This entry searches for the pressure at which KNaZn2F6 (Fm-3m) has a maximum zone-centre phonon frequency without LO shift of 602 cm⁻¹, within 6 cm⁻¹. All runs use PET-OMAD-S in UPET 0.3.1. Runs are available only at 0, 3, 6, 9 and 12 GPa.

First run: 0 GPa, giving 537 cm⁻¹. The first run sat at an extreme setting and came out too low. That leaves settings on one side only. 3 GPa is next. It gives 571 cm⁻¹.

By a straight line through the last two results, the target lies near 5.7 GPa. So the next run is at 6 GPa. It gives 600 cm⁻¹. That is close enough to 602 cm⁻¹. Search done after three runs.

The table below gives every run described above, in order.

| pressure (GPa) | max. phonon at Γ, no LO shift (cm⁻¹) |
|---|---|
| 0 | 537 |
| 3 | 571 |
| 6 | 600 |